The in-plane stress of WMoO6 (Fm-3m) is to be brought to -18.4 GPa, within 2.0 GPa, by choice of the biaxial strain in the (001) plane. Runs at several settings are calculated with PBEsol in GPAW. The runs are restricted to -2.4, -1.2, +1.2 and +2.4 %.

The first run is made at +1.2 %, and 6.6 GPa is obtained. It is known that more stretching needs more tensile stress. With the current value too high, the search was therefore moved to -1.2 %, which gave -8.0 GPa. A straight line through the last two runs reaches the target at about -2.9 %. The nearest available setting, -2.4 %, gives -17.5 GPa. The target of -18.4 GPa is reached within the tolerance. No further settings were tried.